Runs with r2SCAN in VASP 6.6.1 search for the pressure that brings the effective hole mass of AgCl (rock salt) to 0.629 mₑ, within 0.004 mₑ. Runs are possible only at 0, 2, 4 and 6 GPa.

At 0 GPa, the first result is 0.713 mₑ. Already at an end of the range, the first run gave a value that is too high. That leaves settings on one side only. Next is 4 GPa, which gives 0.651 mₑ.

By a linear estimate, the target lies near 5.4 GPa. The next run uses the nearest setting, 6 GPa, and returns 0.627 mₑ. This lies within the tolerance. Done in three runs.